Among 10 crystals of space group Pmmn, we want one whose formation energy is −1.612 eV/atom, within 0.050 eV/atom. The formation energy is calculated for each candidate in turn, with PBE in the unnamed plane-wave code. Here is the mean nearest-neighbour distance of each candidate, taken from earlier calculations:

| candidate | mean nearest-neighbour distance (Å) |
|---|---|
| BaSrCuO3 | 2.17 |
| FeNi3 | 2.49 |
| Hf2SiC | 2.35 |
| Ti2SiC | 2.19 |
| LiSbSe2 | 2.77 |
| TaNi3 | 2.54 |
| CaCo2O4 | 1.97 |
| CoNiSi4 | 2.31 |
| CoRuSi4 | 2.31 |
| Zr2SiC | 2.38 |

For crystals of space group Pmmn, earlier results point to a trend: the mean nearest-neighbour distance and the formation energy mostly rise together. So a larger mean nearest-neighbour distance suggests a higher formation energy, and we pick accordingly.

Starting with CoRuSi4, we get a formation energy of −0.388 eV/atom. Since the value is too high, we try CaCo2O4, which has a smaller mean nearest-neighbour distance of 1.97 Å. Result: −1.646 eV/atom. This is the crystal we were looking for, so the search stops after two runs.